### How I found the biaxial strain in its plane for a chosen minimum direct gap in GaInSe2 (single layer)

I searched for the biaxial strain in its plane at which the minimum direct gap of GaInSe2 (single layer) comes to 1.73 eV, with a tolerance of 0.03 eV, running PBE in FLEUR. I took the crystal structures from an earlier relaxation with PBEsol and did not relax them again. The only settings I can do runs at are 0, +1.2, +2.4 and +4.8 %.

My first run was at +4.8 %, which gives 1.03 eV. A run at one limit of the range gave a value that is too low. The search can only move inward from there. Next comes +2.4 %, with a result of 1.37 eV. A linear estimate from the last two runs gives roughly -0.1 %, so the next run was at 0 %, the closest I can do, with 1.72 eV. That is within the tolerance, so I stopped there.